# Searching films that contain silicon for a target ionisation energy

Using LDA in GPAW, we calculate the ionisation energy of candidates from a set of 11 films that contain silicon, one at a time, until one lies within 0.08 eV of 5.32 eV.

Earlier calculations give the band gap for each of the candidates, as listed below.

```
candidate         crystal structure                     film  band gap (eV)
SiGeSnN4(010)                P2_1/m                    6.2 Å          0.691
Si4Ge3C(010)                     Cm                    3.7 Å          0.719
SiGe4(100)                     C2/m         17.1 Å, H-capped          0.688
SiGeN2O(010)                     Cc                   11.2 Å          2.440
Si5Se2O8(001)                     –   9 Å, Se at the surface          2.189
Si3GeSnC3(11-20)               P3m1                    6.7 Å          0.370
Si6AsN5O3(110)                    –  14 Å, As at the surface          0.867
Si3Ge2C(11-20)                 P3m1                    3.6 Å          0.555
SiGe(001)                      Pmma         22.0 Å, H-capped          0.559
Ag2HgSiTe4(100)               I-42m                    9.3 Å          0.411
Ge2SiN4(010)                 P2_1/m                    4.5 Å          0.549
```

The choice is guided by what earlier results show for films that contain silicon: where the band gap is larger, the ionisation energy is mostly higher as well.

We start with SiGeSnN4(010), which gives 6.16 eV. We are above the target. The next crystal, Si3GeSnC3(11-20), has a smaller band gap (0.370 eV) and gives 4.79 eV. The last two results give a linear estimate of about 0.494 eV for the band gap. Of the crystals still left, Ge2SiN4(010) is closest at 0.549 eV. Its result is 6.26 eV. A straight line through the last two results puts the target at a band gap of about 0.435 eV. Among the remaining candidates, Ag2HgSiTe4(100) comes nearest (0.411 eV), and it gives 5.35 eV. Ag2HgSiTe4(100) gives 5.35 eV, close enough to 5.32 eV, so we stop here after four runs.